The question was which of 14 crystals that contain tin would reach a density of states near the Fermi level of 0.51 states/eV per atom, to within 0.01 states/eV per atom. To answer it, the density of states near the Fermi level was calculated for one candidate after another with r2SCAN+rVV10, using VASP 6.6.1. Before these calculations, all structures had been relaxed with rev-vdW-DF2.

For all candidates, the mean atomic mass was already available, as shown in the table.

```json
[
  {"candidate": "ZrWSnS6", "structure": "P3m1", "mean atomic mass (u)": 65.1},
  {"candidate": "ZrWSnSe6", "structure": "P3m1", "mean atomic mass (u)": 96.4},
  {"candidate": "WSnSe2S2", "structure": "P2/m", "mean atomic mass (u)": 87.4},
  {"candidate": "HgGe2SnTe5", "structure": "P3m1", "mean atomic mass (u)": 122.5},
  {"candidate": "Si3Ge2Sn2C3", "structure": "P3m1", "mean atomic mass (u)": 50.3},
  {"candidate": "GeSnPbC", "structure": "R3m", "mean atomic mass (u)": 102.6},
  {"candidate": "VSn2S6", "structure": "P-3m1", "mean atomic mass (u)": 53.4},
  {"candidate": "ReSnSe4", "structure": "P2/m", "mean atomic mass (u)": 103.5},
  {"candidate": "HgSnS2", "structure": "P-6m2", "mean atomic mass (u)": 95.9},
  {"candidate": "ZrWSnTe6", "structure": "P3m1", "mean atomic mass (u)": 128.8},
  {"candidate": "SnTeSe", "structure": "P3m1", "mean atomic mass (u)": 108.4},
  {"candidate": "GeSn4C3", "structure": "P3m1", "mean atomic mass (u)": 72.9},
  {"candidate": "RuSnN2", "structure": "R3m", "mean atomic mass (u)": 61.9},
  {"candidate": "Sn3C2", "structure": "R3m", "mean atomic mass (u)": 76.0}
]
```

Among crystals that contain tin, a higher mean atomic mass had mostly come with a higher density of states near the Fermi level in earlier results, so this trend was followed when picking candidates.

The first candidate was SnTeSe, with a calculated density of states near the Fermi level of 0.49 states/eV per atom.

This was too low, so a crystal with a higher mean atomic mass was chosen next: HgGe2SnTe5, whose mean atomic mass was 122.5 u. It gave 0.52 states/eV per atom.

The result was within the tolerance, so this crystal was the one looked for.